At which share of Al replaced by Ga does the band gap of MgAl2O4 (R3m) come to 3.382 eV, within 0.100 eV? This question is addressed by EV93 calculations performed with VASP 6.6.1. The calculations employ structures relaxed in advance with r2SCAN. The settings considered here are limited to 0, 25, 50, 75 and 100 %.

The search begins at 25 %, where the value is 4.509 eV. As the result lies above the target and the direction of change is not yet known, a second calculation is carried out at 0 %. It gives 5.115 eV. The last two runs, joined by a straight line, indicate a setting of about 71 %. The nearest available choice is 75 %, returning 3.318 eV. The target is reproduced within the tolerance, and the search terminates at this point.